Task: find the biaxial strain in the (0001) plane that brings the in-plane stress of Si3SnC4 (P3m1) to −7.588 GPa (tolerance 1.000 GPa). Method: PBEsol, program: the unnamed code. Runs can be carried out at -3, -1.5, +1.5 and +3 % and at no other setting.

The first run, at −3 %, gives −16.612 GPa. The current result is too low. It is known that more stretching needs more tensile stress. The search therefore moves to −1.5 %, which yields −7.802 GPa. This meets the target −7.588 GPa within the tolerance. The search ends, having taken two runs.